We search for the biaxial strain in the (001) plane at which the volume per atom of ScSi4Sn3 (Pm-3m) reaches 21.893 Å³ within 0.060 Å³, computing each run with PET-OMat-S in UPET 0.3.1. Runs are possible only at -1.5, -0.75, 0, +0.75 and +1.5 %, and the search therefore stays within this set.

Starting at 0 %, we find 22.125 Å³. The current value is too high. Since stretching a crystal usually gives it more volume, the search moves to -1.5 %, which gives 21.651 Å³. Drawing a straight line through the last two results, we expect the target at about -0.73 %. The run at -0.75 %, the nearest setting, yields 21.874 Å³. With this result inside the tolerance around the target of 21.893 Å³, the search concludes after three runs.

Below we list the runs described so far, one row per run, in order of execution.

| strain (%) | volume per atom (Å³) |
|---|---|
| 0 | 22.125 |
| -1.5 | 21.651 |
| -0.75 | 21.874 |